The aim is to find the biaxial strain in the (100) plane at which MoB (Cmcm) has a mean nearest-neighbour distance of 2.0853 Å, to within 0.0008 Å. Each run uses HSE06 in the unnamed plane-wave code. Results can be obtained at -0.5, 0, +0.5 and +1 %, but not at intermediate settings.

Starting at +0.5 %, the calculation returns 2.0798 Å. The value so far is too low. Since stretching a crystal usually moves its atoms apart, the next setting is +1 %. It gives 2.0852 Å. The target was 2.0853 Å. This result is within the tolerance, so no further run is needed.